**Finding the biaxial strain in the (0001) plane that gives Ti3Co3Si2Ge (P-6) a chosen mean nearest-neighbour distance**

In this part I wanted to find out at which biaxial strain in the (0001) plane the mean nearest-neighbour distance of Ti3Co3Si2Ge (P-6) reaches 2.3966 Å, within 0.0020 Å. To answer this I ran calculations with PBE in VASP. My calculations are limited to the settings -2, -1, 0, +1 and +2 %.

I began with a run at 0 %, which gave 2.4208 Å. The value so far was too high. Since stretching a crystal usually moves its atoms apart, I moved to -1 %, which gave 2.4093 Å. Using the last two runs for a linear estimate, I expected the target at roughly -2.1 %. At -2 %, the closest setting I had, the result was 2.3975 Å. So the answer is -2 %, where the value is 2.3975 Å. This took three runs.